Selecting a crystal from crystals of space group I4mm that contain palladium by its bulk modulus

The task is to identify, among 12 crystals of space group I4mm that contain palladium, a crystal whose bulk modulus equals 185.5 GPa within 5.0 GPa. Calculations are performed with MACE-MPA-0 in MACE for one candidate at a time.

The following table lists the formation energy of each candidate, as known from earlier calculations.

| candidate | formation energy (eV/atom) |
|---|---|
| Fe2Co6Ni6PdPt | −0.0131 |
| Sr4Pd8BiSbAs4P2 | −0.7397 |
| Pd4SiGe3 | −0.4030 |
| CoPdRuSi6 | −0.3350 |
| MnFePd | 0.0130 |
| CoPdPt2Si2Ge2 | −0.3602 |
| Ba2Pd4SbAsP2 | −0.7665 |
| CoNiPd | 0.0334 |
| SrPd2AsP | −0.7949 |
| PdPt3Si4 | −0.5853 |
| BaPdSiGe2 | −0.5264 |
| Cu2AuPdSn2 | −0.1795 |

For crystals of space group I4mm that contain palladium, earlier results indicate that a higher formation energy mostly comes with a higher bulk modulus, so the next candidate is picked accordingly.

The search starts with Cu2AuPdSn2, whose bulk modulus is calculated to be 89.2 GPa. To raise the value toward the target, a crystal with a higher formation energy is chosen next: CoNiPd, at 0.0334 eV/atom, which gives 185.9 GPa. Since the value falls inside the tolerance, the search ends here with this crystal as the one sought.